# Finding the strain along [100] under uniaxial stress at which Zn2CdHg2Te5 (Imm2) reaches a target volume per atom

The volume per atom of Zn2CdHg2Te5 (Imm2) is to reach 30.81 Å³, within 0.01 Å³, by a suitable choice of strain along [100] under uniaxial stress. Calculations with PET-OMAD-S+D3(BJ) in UPET find it. Only the settings 0, +0.75, +1.5 and +2.25 % can be used for runs.

The first run, at 0 %, gives 30.61 Å³. The value is too low. We know that stretching a crystal usually gives it more volume, so +1.5 % is the setting to try, and it yields 30.74 Å³. By a straight line through the last two runs, the target lies at about +2.31 %. Running +2.25 %, the closest available, yields 30.81 Å³. This lies within the tolerance, so the search ends after three runs.

For reference, all runs of this exercise are tabulated below in the order performed.

```
strain (%)  volume per atom (Å³)
0                          30.61
1.5                        30.74
2.25                       30.81
```